Question: which of 10 crystals that contain boron has a formation energy of −2.48 eV/atom, within 0.10 eV/atom? The formation energy is calculated with PBEsol in Quantum ESPRESSO, one candidate at a time. Table: mean nearest-neighbour distance of the candidates, from earlier calculations.

```
candidate         mean nearest-neighbour distance (Å)
AlB2PN2 (Cm)                                     1.60
BaLaCuBO5 (P4bm)                                 1.85
Ba2CuB6O12 (R-3)                                 1.52
B4Sb2AsP (R3m)                                   2.07
Al2BSbAs2 (Imm2)                                 2.25
VGe2B (P3m1)                                     2.21
TlBO3 (R-3c)                                     1.56
BC2N (Pmm2)                                      1.54
FeCoB2 (P2_1/m)                                  1.95
BAs (rock salt)                                  2.29
```

Among crystals that contain boron, a larger mean nearest-neighbour distance mostly goes with a higher formation energy, according to earlier results. The choice of the next candidate follows this trend.

Run 1: BAs, formation energy 0.82 eV/atom.

Since the result exceeds the target, the search turns to Ba2CuB6O12, whose mean nearest-neighbour distance is smaller, at 1.52 Å. Its result is −2.45 eV/atom.

This meets the target within the tolerance, and the search among the crystals ends here.